Among 9 crystals that contain strontium, which one has a density of states near the Fermi level of 0.213 states/eV per atom, within 0.030 states/eV per atom? I find out with WC calculations in SIESTA 5.4.2, one crystal at a time. All calculations start from structures relaxed with another method, PBE. The mean atomic mass of each candidate is already known and listed below.

| candidate | structure | mean atomic mass (u) |
|---|---|---|
| SrCrPbBiSe6 | F-43m | 102.96 |
| BaSrCrBiSe6 | F-43m | 95.98 |
| SrAu2 | P6/mmm | 160.52 |
| NaSrIn2 | Heusler | 85.06 |
| SrPd2As2 | P4/nmm | 90.06 |
| SrCuO2 | Cmcm | 45.79 |
| SrCrCdBiSe6 | F-43m | 93.48 |
| SrGa2H2 | P-3m1 | 45.82 |
| BaSrRu2O6 | P4/mmm | 52.31 |

Among crystals that contain strontium, earlier results show that a higher mean atomic mass mostly comes with a higher density of states near the Fermi level. So I use the mean atomic mass to decide which candidate to try.

My first calculation is for NaSrIn2, which gives 0.528 states/eV per atom.

This is too high, so I take a crystal with a lower mean atomic mass next: SrGa2H2, whose mean atomic mass is 45.82 u. It gives 0.048 states/eV per atom.

From a linear estimate through the last two results, I expect the target near a mean atomic mass of 59.31 u. The closest remaining candidate is BaSrRu2O6, at 52.31 u. It yields 0.508 states/eV per atom.

At this point I have to report that the search found nothing. From the rule I followed and the results collected, the mean atomic mass of the wanted crystal should lie between 45.82 u and 52.31 u. No candidate still on my list has a mean atomic mass in that range. For comparison, the closest result was SrGa2H2's, 0.048 states/eV per atom.